# Searching among films with (11-20) faces that contain sulfur for a given electron affinity

Among 11 films with (11-20) faces that contain sulfur, which one has an electron affinity equal to 4.047 eV, to within 0.040 eV? We answer this by calculating the electron affinity of candidates in turn, using PBEsol in GPAW 26.7.0. Before these calculations were made, each structure was relaxed using r2SCAN. Earlier calculations have provided the band gap for every candidate. These are collected in the following table.

| candidate | crystal structure | film | band gap (eV) |
|---|---|---|---|
| Hg3TeS2(11-20) | P3m1 | 8.8 Å | 0.8 |
| YTlS2(11-20) | R-3m | 7.9 Å | 1.8 |
| GeSnSeS(11-20) | R3m | 6.0 Å | 0.9 |
| Zn2BeS3(11-20) | P3m1 | 5.5 Å | 2.6 |
| Hg2TeS(11-20) | R3m | 4.4 Å | 1.4 |
| HgPbS2(11-20) | R3m | 6.1 Å | 1.3 |
| Zn2BeSe2S(11-20) | P3m1 | 9.5 Å | 2.4 |
| HgGeS(11-20) | P3m1 | 8.9 Å | 0.6 |
| ZnHgSeS(11-20) | R3m | 4.0 Å | 2.0 |
| Pb2TeS(11-20) | R-3m | 8.9 Å | 1.1 |
| Hg2SeS(11-20) | P3m1 | 6.4 Å | 1.1 |

For films with (11-20) faces that contain sulfur, earlier results indicate that the electron affinity is mostly smaller where the band gap is larger. We let this steer the search.

For the first candidate, Hg3TeS2(11-20), we obtain an electron affinity of 4.531 eV.

Since the value is too high, we choose Hg2TeS(11-20), with a larger band gap of 1.4 eV, and obtain 3.838 eV.

To bring the value up, we move to Pb2TeS(11-20), whose band gap of 1.1 eV is smaller. Its result is 3.589 eV.

The result for Pb2TeS(11-20) moved away from the target, against the rule of thumb, so the band gap is not all that counts. The search goes on. Since the value is too low, we choose GeSnSeS(11-20), with a smaller band gap of 0.9 eV, and obtain 4.013 eV.

With this result we have found the crystal sought, and the search ends.